The task is to determine the biaxial strain in the (11-20) plane that brings the mean nearest-neighbour distance of MgSe (wurtzite) to 2.5696 Å ± 0.0010 Å, by calculations with PBEsol in GPAW 26.7.0. Runs can be performed at 0, +1.5, +3 and +4.5 % and at no other settings.

A first calculation at +4.5 % yields 2.5971 Å.
It is established that stretching a crystal usually moves its atoms apart. With the value so far too high, the search continues at +3 %. The result is 2.5865 Å.
By a linear estimate from the two most recent runs, the target lies at about +0.6 %. At 0 %, the nearest available setting, the result is 2.5690 Å.
This meets the tolerance. The search is complete.